### Matching the mean nearest-neighbour distance of Sr2HfSnO6 (P4/mmm) to a target value through the pressure

The aim is a mean nearest-neighbour distance of 2.160 Å for Sr2HfSnO6 (P4/mmm), within 0.002 Å. The pressure required is searched for with PET-MAD-S 1.6 in UPET. No settings other than 0, 3, 6, 9 and 12 GPa were considered in the runs.

The first calculation, at 0 GPa, results in 2.208 Å. So far the value is too high. 3 GPa is tried next, since pressure usually brings the atoms closer together. It gives 2.195 Å. Linear estimation from the last two results gives about 11.1 GPa. At 12 GPa, the nearest setting available, 2.161 Å is obtained. The target of 2.160 Å is met within the tolerance, and the search is stopped.